For Sc4InN5 (C2/m), we look for the thickness of a film with (100) faces at which the mean nearest-neighbour distance comes to 2.132 Å, allowing a deviation of 0.007 Å. Each run uses PET-MAD-S 1.6+D3(BJ) in UPET. Calculations are available only at the following settings: 4.6, 9.2, 13.8 and 18.4 Å.

To start, we try 18.4 Å, which gives 2.154 Å. Our first choice was an extreme setting, and it produced a value that is too high. Only one side of the range is left to search. Running 13.8 Å gives 2.133 Å. This is within the tolerance, so the search ends.